### Finding the isotropic strain at which MnTlBr3 (cubic perovskite) reaches a given shortest interatomic distance

The question is at which isotropic strain the shortest interatomic distance of MnTlBr3 (cubic perovskite) reaches 2.819 Å, within 0.006 Å. I answered it with PBE calculations in the unnamed code. The available settings for runs are -3.18, 0, +4.8 and +5.38 %, and no others.

The first setting is −3.18 %. The result is 2.591 Å.

The value so far is too low. Since stretching the lattice lengthens the bonds, the next run was 0 %, which gave 2.676 Å.

The last two runs give a linear estimate of about +5.35 %. The next run is at +5.38 %, the nearest setting, and gives 2.820 Å.

This meets the target of 2.819 Å within the tolerance, and the search stops after three runs.